This section searches for the strain along [0001] under uniaxial stress that gives AlInAs2 (R3m) a minimum direct gap of 1.206 eV, within 0.010 eV, using r2SCAN in VASP. In this workflow the setting can take the values -3, -2, -1 and 0 % and nothing in between.

A first run at 0 % yields 1.061 eV.

The first run used the setting at one end of the available range, and its result was too low. That leaves only the settings on one side, so the workflow moves on to -2 %, which gives 1.200 eV. The result is within the tolerance, which ends the search.